At what thickness of a film with (001) faces is the mean nearest-neighbour distance of Ti2Cu (I4/mmm) equal to 2.683 Å, within 0.002 Å? r2SCAN calculations in VASP 6.6.1 give the answer. Runs are possible only at the following settings: 5.3, 10.6, 15.9 and 21.2 Å.

The first run, at 5.3 Å, gives 2.635 Å. Starting at the extreme setting left a value that is too low. Every remaining setting lies on one side. The next run uses 15.9 Å and gives 2.676 Å.

Still short of the target after a step in the right direction. At 21.2 Å the result is 2.683 Å. This is within the tolerance of the target, so the search ends.

The table below lists all runs in the order they were made.

<table>
<tr><th>thickness (Å)</th><th>mean nearest-neighbour distance (Å)</th></tr>
<tr><td>5.3</td><td>2.635</td></tr>
<tr><td>15.9</td><td>2.676</td></tr>
<tr><td>21.2</td><td>2.683</td></tr>
</table>